We search 16 crystals of four elements for an effective hole mass of 2.44 mₑ, within 0.09 mₑ, and calculate the effective hole mass for one candidate at a time with SCAN in GPAW 26.7.0. The calculations use crystal structures that we relax beforehand with PBEsol.

The following table shows the band gap of the candidates, which earlier calculations provide.

```
candidate    structure  band gap (eV)
AlGaIn2P4           Pm           1.35
ZnCdHgSe3         P3m1           0.34
Mg4TeSeS2         P3m1           1.93
RbKPtCl6         F-43m           2.25
Sc2InBiO6           Cm           2.61
BeCdSeS           P3m1           1.50
Ga2In4As3P3         Cm           0.56
YInSi2O7            C2           4.29
Al2GaBN4          P3m1           3.99
RbKSn2O3          R-3m           1.23
AlGaSbAs           R3m           0.71
AlGa2InS6           R3           1.37
Al2InAs2P         P3m1           1.21
Al2BAs2P          P3m1           0.90
CsPbBrCl2       P4/mmm           1.87
Al2CuAgSe4         I-4           1.41
```

To choose the next candidate, I rely on earlier results for crystals of four elements: those with a larger band gap mostly have a larger effective hole mass.

For the first candidate, AlGaSbAs, we obtain 0.12 mₑ. Since the last value is too low, the next candidate is Al2GaBN4, with a larger band gap of 3.99 eV. We obtain 0.65 mₑ. The value falls short of the target. We therefore try YInSi2O7, which has a larger band gap of 4.29 eV, and obtain 2.46 mₑ. The search stops here, after three runs, because this crystal meets the target closely enough.